Among 14 films with (010) faces, a crystal with an ionisation energy of 4.961 eV, within 0.100 eV, is sought. Candidates are calculated one after another with HSE06, using VASP. Prior to these calculations, the structures had been relaxed with PBEsol.

For each candidate, the band gap has already been calculated. The values are as follows.

| candidate | crystal structure | film | band gap (eV) |
|---|---|---|---|
| Hg2TeSe(010) | Pmc2_1 | 7.7 Å | 1.07 |
| Sn2Pb3Te3Se2(010) | Imm2 | 6.3 Å | 1.08 |
| SiO2(010) | Pna2_1 | 10.6 Å | 5.49 |
| CdBiBrO2(010) | P2_1/m | 8.4 Å | 4.01 |
| Al3GaSb3P(010) | Cm | 10.6 Å | 1.10 |
| ScAlN2(010) | Pmmn | 10.9 Å | 2.29 |
| CaH2(010) | Pnma | 3.5 Å | 4.52 |
| La2ScInO6(010) | P2_1/c | 8.5 Å | 4.06 |
| ZrTiS4(010) | P2_1/m | 7.3 Å | 1.81 |
| SiGe(010) | Imm2 | 6.5 Å, H-capped | 1.46 |
| Li2AgCl3(010) | Immm | 10.5 Å | 4.63 |
| V2O5(010) | Pmmn | 17.3 Å | 2.40 |
| Cu2SnS3(010) | Cc | 11.4 Å | 0.97 |
| Si2P2S(010) | Cmc2_1 | 12.5 Å | 1.94 |

The choice of the next candidate is guided by earlier results for films with (010) faces, in which a larger band gap is mostly accompanied by a higher ionisation energy.

The search starts with Sn2Pb3Te3Se2(010), for which the calculation gives 4.165 eV.

The result lies below the target. Moving to a larger band gap, the next candidate is Si2P2S(010) (1.94 eV), which gives 6.017 eV.

From the last two results, a straight line gives a band gap of about 1.45 eV as the estimate for the target. The candidate closest to it among those remaining is SiGe(010) (1.46 eV), for which the calculation gives 4.989 eV.

This lies within the tolerance, and the crystal is accordingly the one being looked for.